## Finding the strain along [111] under uniaxial stress at which CsMgF3 (cubic perovskite) reaches a target volume per atom

For CsMgF3 (cubic perovskite), the aim is to find the strain along [111] under uniaxial stress at which the volume per atom comes to 14.83 Å³, within 0.03 Å³, using PBE+D3(BJ) calculations in VASP. Within this work, runs are possible at -3, -1.5, 0, +1.5 and +3 % and at no other settings.

Starting at 0 %, the calculation gives 14.94 Å³. It is known that stretching a crystal usually gives it more volume. With the present value too high, the next run therefore uses -1.5 %, which yields 14.81 Å³. This is within the tolerance, so the search ends here. Interpolating between the runs gives about -1.27 % as the setting for exactly 14.83 Å³.